The task is to find the share of In replaced by Al at which the volume per atom of In6SbAs3P2 (Cm) reaches 23.3 Å³, within 0.3 Å³, using PET-MAD-S 1.6 calculations in UPET 0.3.1. Only the settings 0, 16.7, 66.7, 83.3 and 100 % were available for the runs.

At 0 %, the first run yields 28.4 Å³. A value above the target came from the very first run, which used an extreme setting. Only the settings on the opposite side are left, and 66.7 % is tried next, giving 24.8 Å³. Drawing a straight line through the last two results puts the target at about 94 %. Of the available settings, 100 % is nearest, and it gives 23.1 Å³. Here the target of 23.3 Å³ is met within the tolerance, after three runs in total.

All runs described above are listed below in the order in which they were made.

\begin{tabular}{lr}
\hline
share replaced (\%) & volume per atom (Å³) \\
\hline
0 & 28.4 \\
66.7 & 24.8 \\
100 & 23.1 \\
\hline
\end{tabular}